### Which of the films with (110) faces has the wanted maximum atomic spin moment

Among 10 films with (110) faces, we look for one with a maximum atomic spin moment within 0.08 μB of 1.82 μB. Calculations with PBE in Quantum ESPRESSO 7.5 are run for one candidate at a time. The structures used here come from an earlier relaxation with PBEsol. The table below lists the density of states near the Fermi level of every candidate, taken from earlier calculations.

```
candidate     crystal structure                     film  DOS within 0.2 eV of the Fermi level (states/eV per atom)
Co5Pd2(110)                   –   9 Å, Pd at the surface                                                      1.076
CoPt2Mo(110)                  –   8 Å, Mo at the surface                                                      0.971
FePt(110)                P4/mmm                   11.4 Å                                                      0.802
Co(110)                       –   9 Å, Co at the surface                                                      1.107
CoNiRu2(110)               Pmmm                    6.3 Å                                                      1.259
FeRh(110)                     –  10 Å, Fe at the surface                                                      0.820
NiRh4(110)                    –  13 Å, Ni at the surface                                                      1.560
Fe(110)                     bcc                   11.8 Å                                                      1.031
FeNiPt2(110)               Pmmm                    8.6 Å                                                      1.060
FeCo(110)                     –  10 Å, Fe at the surface                                                      0.616
```

The choice is guided by earlier results for films with (110) faces, in which a higher density of states near the Fermi level mostly comes with a smaller maximum atomic spin moment. Our first choice is CoNiRu2(110), and its maximum atomic spin moment is 1.26 μB. The result is below the target. We therefore turn to a crystal with a lower density of states near the Fermi level, namely Co(110) (1.107 states/eV per atom), and obtain 1.84 μB. No further crystals need to be checked, since this one is within the tolerance of the target.